Question: which of 9 carbon vacancies in crystals that contain nitrogen has a defect formation energy of 1.680 eV, within 0.040 eV? We calculate the defect formation energy one candidate at a time, using PBE in the unnamed plane-wave code.

The maximum shift of a host atom of every candidate is already known from earlier calculations. Here they are.

| candidate | crystal structure | defect | max. shift of a host atom (Å) |
|---|---|---|---|
| Hf2TiCN2 | I4/mmm | C vacancy, cell of 29 atoms | 0.13 |
| HfWCN | P3m1 | C vacancy, cell of 35 atoms | 0.04 |
| Nb3CN2 | Amm2 | C vacancy, cell of 29 atoms | 0.04 |
| TaNbCN | Pmm2 | C vacancy (next to 2 Nb and 4 Ta), cell of 31 atoms | 0.05 |
| Hf2CN | C2/m | C vacancy, cell of 31 atoms | 0.10 |
| Hf2Ti4C3N3 | C2 | C vacancy (site 2 of 3), cell of 35 atoms | 0.14 |
| Ti3CN2 | P-3m1 | C vacancy, cell of 23 atoms | 0.08 |
| Zr4CN3 | Pmmm | C vacancy, cell of 31 atoms | 0.10 |
| Nb2CN | P3m1 | C vacancy, cell of 35 atoms | 0.31 |

Earlier results for carbon vacancies in crystals that contain nitrogen show a trend. Those with a larger maximum shift of a host atom mostly have a lower defect formation energy. We use this to guide the choice.

Candidate 1 is the C vacancy in Ti3CN2. It gives 1.049 eV. The result is below the target. The next candidate should have a smaller maximum shift of a host atom. We take the C vacancy in HfWCN, whose maximum shift of a host atom is 0.04 Å, and get 2.288 eV. From a linear estimate, the target sits at a maximum shift of a host atom of about 0.06 Å. The C vacancy in TaNbCN (0.05 Å) is the closest candidate left. We get 1.658 eV. This crystal meets the target of 1.680 eV within the tolerance. We stop here, after three runs.